The goal is a bulk modulus of 165.8 GPa, within 5.0 GPa. There are 12 crystals of space group P-42m to choose from, and each is calculated with PBE in VASP only when needed.

Known from earlier calculations, the mean nearest-neighbour distance of each candidate is given in the following table.

```json
[
  {"candidate": "Zn2CdHgS4", "mean nearest-neighbour distance (Å)": 2.425},
  {"candidate": "Sc2GaInN4", "mean nearest-neighbour distance (Å)": 2.056},
  {"candidate": "ScAlGa2N4", "mean nearest-neighbour distance (Å)": 1.958},
  {"candidate": "Zr2HfSnO8", "mean nearest-neighbour distance (Å)": 2.075},
  {"candidate": "Y2GaInN4", "mean nearest-neighbour distance (Å)": 2.112},
  {"candidate": "Al2GaInN4", "mean nearest-neighbour distance (Å)": 1.960},
  {"candidate": "B4Sb2AsP", "mean nearest-neighbour distance (Å)": 2.096},
  {"candidate": "Zn4TeSeO2", "mean nearest-neighbour distance (Å)": 2.210},
  {"candidate": "In4Sb2AsP", "mean nearest-neighbour distance (Å)": 2.699},
  {"candidate": "B4SbAs2P", "mean nearest-neighbour distance (Å)": 2.064},
  {"candidate": "AlGaIn2P4", "mean nearest-neighbour distance (Å)": 2.443},
  {"candidate": "Zn2CdHgSe4", "mean nearest-neighbour distance (Å)": 2.549}
]
```

The choice is guided by earlier results for crystals of space group P-42m, where a lower bulk modulus is mostly found together with a larger mean nearest-neighbour distance.

The first candidate is B4SbAs2P, with a bulk modulus of 127.1 GPa. The result is too low, so the search moves to a smaller mean nearest-neighbour distance. For ScAlGa2N4, with 1.958 Å, the value is 163.5 GPa. That is within the tolerance, so this crystal is the answer, found after two runs.